### Finding the biaxial strain in the (001) plane that gives SiO2 (rutile) a target in-plane stress

At what biaxial strain in the (001) plane does the in-plane stress of SiO2 (rutile) come to 11.6 GPa, within 2.0 GPa? To find out, we ran PBE+D3(BJ) calculations in SIESTA at several settings. Runs are only possible at the following settings: -3, -1.5, +1.5 and +3 %.

Starting from -1.5 %, the result is -8.3 GPa. Our current value is too low. Physics points the way here: more stretching needs more tensile stress. Following that, we moved to +3 % and obtained 12.4 GPa.

That is close enough to the target of 11.6 GPa, and no further runs are needed. Between the runs, the value of 11.6 GPa would be hit exactly at around +2.83 %.